### Which share of Cd replaced by Hg gives the target band gap for CdTe (zinc blende)

I searched for the share of Cd replaced by Hg that gave CdTe (zinc blende) a band gap of 2.229 eV within 0.060 eV, calculating each setting with PBEsol0 in PySCF 2.15.1. All structures had been relaxed with LDA first, and the calculations here were done on those. The calculations could only be run at 0, 25, 50 and 75 %.

At 25 %, the first result was 1.780 eV. The result fell short of the target, and I did not yet know which way to go, so I ran 75 % next to find out. It gave 1.043 eV. Wrong direction. The next run, at 0 % on the other side, gave 2.237 eV. With that run inside the tolerance, the search was complete after three runs. If one interpolates between the runs, 2.229 eV exactly would fall at about 0.4 %.

The table below lists every run from above, in the order it was made.

| share replaced (%) | band gap (eV) |
|---|---|
| 25 | 1.780 |
| 75 | 1.043 |
| 0 | 2.237 |